TiS2 (CdI2 type): minimum optical phonon frequency against strain along [1-100] under uniaxial stress

TiS2 (CdI2 type): which strain along [1-100] under uniaxial stress gives a minimum optical phonon frequency of 161.02 cm⁻¹, to within 0.90 cm⁻¹? Calculations with PBE+D3(BJ) in VASP 6.6.1 should answer this. The available settings are -2.4, -1.2, 0, +1.2 and +2.4 %. No runs are possible between or beyond them.

Began at 0 % and got 167.93 cm⁻¹. Result above target, direction not yet known. A further run at +2.4 % gives 154.56 cm⁻¹.

Drawing a straight line through the last two points puts the target near +1.2 %. The closest setting on offer is +1.2 %. Result: 161.39 cm⁻¹. This is close enough to 161.02 cm⁻¹, so the search ends here, after three runs.